Search over pressure for a target density in TiHgSbN (P3m1)

This search looks for the pressure that brings the density of TiHgSbN (P3m1) to 7.7 g/cm³ within 0.1 g/cm³. All runs use PBE in VASP 6.6.1. Only the settings 0, 2, 4, 6 and 8 GPa were available for the runs.

The first run, at 0 GPa, gives 6.5 g/cm³. It is known that pressure raises the density. With the current value too low, this points to 4 GPa, and the result there is 7.2 g/cm³. The last two runs, joined by a straight line, point to about 6.9 GPa. The run is made at 6 GPa, the nearest available setting, with a result of 7.5 g/cm³. Drawing a straight line through the last two results puts the target at about 7.3 GPa. Of the available settings, 8 GPa is nearest, and it gives 7.7 g/cm³. This is within the tolerance, and the search ends after four runs.

For reference, each run described above appears in the following table, in order of execution.

```
pressure (GPa)  density (g/cm³)
0                           6.5
4                           7.2
6                           7.5
8                           7.7
```